Using PBEsol in VASP, we searched for the pressure giving a lattice parameter b of 7.91 Å for HfTiPb2O6 (Amm2), to within 0.01 Å. Runs were possible only at 0, 1.5, 3 and 6 GPa.

Starting at 1.5 GPa, we obtained 7.97 Å. The result so far was too high. It is known that pressure usually shortens the lattice parameters, so 3 GPa was chosen next and gave 7.95 Å. A linear estimate from the last two runs put the target near 6.0 GPa, so we ran at 6 GPa, the closest setting available. It gave 7.91 Å. The value was within the tolerance, which ended the search.